Question: at which strain along [001] under uniaxial stress does the uniaxial stress of Ti4Si7Ge (C2) reach 11.032 GPa, within 1.000 GPa? The answer is obtained from PBEsol calculations in Quantum ESPRESSO. Calculations are available only at -3, -1.5, +1.5 and +3 %.

An initial calculation at +1.5 % gives 5.605 GPa. The result is too low. The next setting, +3 %, was taken on the side indicated by the fact that more stretching needs more tensile stress. It gave 10.732 GPa. This satisfies the tolerance for the target value 11.032 GPa, and the search ends after two runs.